The aim is to find the biaxial strain in the (001) plane that brings the density of FePt (P4/mmm) to 15.122 g/cm³, with a tolerance of 0.020 g/cm³. Runs were done with r2SCAN in VASP 6.6.1. Apart from -1.6, -0.8, 0, +0.8 and +1.6 %, no settings are accessible to the runs.

The initial run was done at 0 % and yields 14.990 g/cm³.

The value so far is too low. Since stretching a crystal usually lowers its density, the next run uses -0.8 %, which gives 15.116 g/cm³. The target of 15.122 g/cm³ is thus met within tolerance, and the search stops here.